In this exercise, the biaxial strain in the (001) plane is varied until the band gap of TiBr4 (C2/c) equals 1.724 eV within 0.009 eV. The values are calculated with PBE+D3(BJ) using VASP. Calculations are available only at the following settings: -2.4, -1.2, 0, +1.2 and +2.4 %.

We begin at +1.2 %, which yields 1.683 eV.
The result lies below the target. To learn in which direction to move, we make a second run at 0 % and obtain 1.639 eV.
A linear estimate from the last two results places the target near +2.3 %. We therefore run at +2.4 %, the nearest setting available, and obtain 1.724 eV.
The result is within the tolerance, so the target of 1.724 eV is met and no further runs are needed.

The runs described above are collected in the following table, in the order in which they were carried out.

```
strain (%),band gap (eV)
1.2,1.683
0,1.639
2.4,1.724
```